We want to find the biaxial strain in the (0001) plane at which NaInO2 (R-3m) has a phonon-limited electron mobility at 300 K normal to the strained plane of 145.6 cm²/(V s), allowing 0.6 cm²/(V s) either way. Each run is a calculation with PBEsol in Quantum ESPRESSO 7.5. The mobility also draws on other calculations: HSE06 bands from VASP, and GGA electron–phonon couplings from Quantum ESPRESSO. Runs are available at 0, +1.2, +2.4 and +3.6 % and at no other settings.

A first calculation at 0 % yields 147.9 cm²/(V s). The value from the first run, made at the end of the range, is too high. The remaining settings all lie on one side, so +1.2 % comes next. It yields 146.0 cm²/(V s). This lies within the tolerance, so we are done.